Share of Pb replaced by Mg as a means of setting the volume per atom of PbS (rock salt)

The question addressed here is what share of Pb replaced by Mg gives PbS (rock salt) a volume per atom of 25.7 Å³, allowing a deviation of 0.4 Å³. It is answered by calculations with PBEsol in VASP. The setting may take the values 0, 25, 50, 75 and 100 % and no others.

The value obtained at 100 %, the starting point, is 17.4 Å³. With the first run at the outermost setting and its value too low, only settings on the opposite side are left to consider. The next run, at 50 %, gives 22.2 Å³. Fitting a straight line to the two most recent points suggests about 14 %. The closest setting that can be used is 25 %, where the result is 24.1 Å³. The last two runs, joined by a straight line, point to approximately 4 %. At 0 %, the closest available setting, the value is 25.7 Å³. This agrees with the target of 25.7 Å³ within the tolerance, and the search ends after four runs.